Goal: find the biaxial strain in the (001) plane that brings the minimum direct gap of MgSn2O3 (P4/nmm) to 1.53 eV within 0.03 eV, using rev-vdW-DF2 calculations in VASP. Runs are available only at -2.25, -1.5, -0.75 and 0 %.

A first calculation at 0 % yields 1.67 eV. The first run was at the end of the setting range, and its value was too high. With only one direction left, I moved to -0.75 %, which gave 1.53 eV. The result is within tolerance of the target, so no further runs are needed. Total: two runs.